Goal: find the biaxial strain in the (100) plane that brings the density of ZrNiSi2 (Pmn2_1) to 5.90 g/cm³, give or take 0.01 g/cm³. Method: PBE, code: CP2K. The setup allows runs at -1.5, -0.75, 0, +0.75 and +1.5 % and at nothing in between.

Starting point: −1.5 %, which gives 6.00 g/cm³. The value so far is too high. Since stretching a crystal usually lowers its density, the next setting to try is 0 %, which gives 5.90 g/cm³. That is close enough to 5.90 g/cm³ to count, so the search ends after two runs.